### Crystals that contain bismuth: selection by minimum direct gap

Which of 11 crystals that contain bismuth has a minimum direct gap of 0.8 eV, within 0.1 eV? To answer this, the minimum direct gap is calculated for one candidate at a time with LDA in FLEUR MaX-R8.1. Structural relaxation preceded the calculations and was carried out with r2SCAN+D3(BJ). The table below gives the mean atomic mass of each candidate, which is available in advance.

```
candidate    structure  mean atomic mass (u)
Bi2Se2O         P4/nmm                   118
BiTeBr          P6_3mc                   139
Hg3Bi2S2Cl8       C2/m                    91
Bi2Te3            R-3m                   160
Bi2Te2Se          R-3m                   150
AuBiCl4           Cmmm                    91
BiSeI             Pnma                   138
BiSbTe3           P2/m                   143
Bi2Sb4Te9        P-3m1                   137
Bi2Te2S           R-3m                   141
BiSbTe3            R3m                   143
```

Among crystals that contain bismuth, a higher mean atomic mass has mostly gone with a smaller minimum direct gap in earlier results. The choice of candidate follows this. The first candidate is Bi2Sb4Te9, with a calculated minimum direct gap of 0.2 eV. Too low a result leads to Bi2Se2O, a candidate with a lower mean atomic mass (118 u). The calculation gives 0.7 eV. The result matches the target of 0.8 eV within the tolerance, so this is the crystal that was looked for.